**A crystal with a prescribed effective electron mass from among crystals that contain arsenic**

Which of 13 crystals that contain arsenic reaches an effective electron mass of 0.144 mₑ, within 0.010 mₑ? To answer this, I computed the effective electron mass of one candidate at a time with PBEsol in the unnamed code. From earlier calculations, I compiled the minimum direct gap of all candidates, as listed below.

| candidate | minimum direct gap (eV) |
|---|---|
| In5AsP4 (I-4) | 0.375 |
| Al5AsN4 (I-4) | 1.770 |
| Al4In3As4P3 (R3m) | 0.836 |
| Al4SbAs3 (Cm) | 1.049 |
| Ga6SbAsP4 (Cm) | 0.735 |
| AlB5As2P4 (Cm) | 1.332 |
| AlGaAsP (Pm) | 1.326 |
| YInAsN (P3m1) | 0.750 |
| Al3AsP2 (P-4m2) | 1.344 |
| Al2CuAsS2 (I-4m2) | 0.866 |
| AsNO (I2_12_12_1) | 2.975 |
| Al5Sb4As (R3m) | 0.419 |
| Al7As5P2 (R3m) | 2.063 |

I chose candidates using a trend seen in earlier results for crystals that contain arsenic: those with a larger minimum direct gap mostly also have a larger effective electron mass. I started the search with AlB5As2P4, whose effective electron mass came out as 0.305 mₑ. Since the result is above the target, the next candidate was Al5Sb4As, with a smaller minimum direct gap of 0.419 eV. This gave 0.111 mₑ. A linear estimate from the last two results places the target near a minimum direct gap of 0.574 eV. The nearest remaining candidate is Ga6SbAsP4, with 0.735 eV, which gave 0.087 mₑ. The calculation for Ga6SbAsP4 departs from the rule of thumb, moving away from the target. Other factors besides the minimum direct gap evidently play a role. I proceeded with the search. With the result too low, I selected Al4SbAs3, which has a larger minimum direct gap of 1.049 eV. It yielded 0.164 mₑ. Drawing a straight line through the two most recent points, I expect the target at a minimum direct gap of roughly 0.967 eV. I therefore calculated Al2CuAsS2, whose minimum direct gap of 0.866 eV is the closest left, and obtained 0.256 mₑ. With Al2CuAsS2, the value went the wrong way, despite the rule of thumb. I conclude that the minimum direct gap is not all that counts, and I continued with the remaining candidates. With the result too high, I selected YInAsN, which has a smaller minimum direct gap of 0.750 eV. It yielded 0.143 mₑ. With this result inside the tolerance, I identified this crystal as the one sought.